# Among crystals that contain magnesium, a crystal with the right formation energy

Among 12 crystals that contain magnesium, the search looks for one whose formation energy comes to −1.0163 eV/atom, give or take 0.1000 eV/atom, calculating candidates one by one with r2SCAN in VASP.

Earlier calculations already provide the mean nearest-neighbour distance of each candidate, listed in the table below.

<table>
<tr><th>candidate</th><th>mean nearest-neighbour distance (Å)</th></tr>
<tr><td>Mg4TeS3 (Cm)</td><td>2.49</td></tr>
<tr><td>MgCo6Ge6 (P6/mmm)</td><td>2.42</td></tr>
<tr><td>Mg3CdO4 (Pm-3m)</td><td>2.20</td></tr>
<tr><td>MgZnO2 (Pmc2_1)</td><td>1.96</td></tr>
<tr><td>MgZrTiO5 (Amm2)</td><td>1.96</td></tr>
<tr><td>MgTe2 (Pa-3)</td><td>2.83</td></tr>
<tr><td>MgCdMo2O8 (P2)</td><td>1.87</td></tr>
<tr><td>Mg2TiGeO6 (R3)</td><td>1.93</td></tr>
<tr><td>Mg5TeSe3S (Cm)</td><td>2.64</td></tr>
<tr><td>BaMgSn2O6 (P4/mmm)</td><td>2.19</td></tr>
<tr><td>Mg3SeS2 (R3)</td><td>2.47</td></tr>
<tr><td>Lu2MgTiO6 (P4/mmm)</td><td>2.02</td></tr>
</table>

Past results for crystals that contain magnesium suggest that a larger mean nearest-neighbour distance mostly comes with a higher formation energy. The search leans on that tendency when picking candidates.

1. To start with, MgZrTiO5 is calculated and gives −3.4188 eV/atom.
2. That is too low, so the next candidate should have a larger mean nearest-neighbour distance: Mg5TeSe3S, with 2.64 Å. It gives −1.3717 eV/atom.
3. Joining the last two results with a straight line points to a mean nearest-neighbour distance of about 2.76 Å. Among those still untried, MgTe2 (2.83 Å) is nearest, and its result is −0.7119 eV/atom.

After three runs, the search ends without a match. Judging by the results gathered so far and the rule that steered the search, the crystal we are looking for should have its mean nearest-neighbour distance somewhere between 2.64 Å and 2.83 Å, yet none of the candidates still untried falls in that window. The nearest result came from MgTe2, at −0.7119 eV/atom.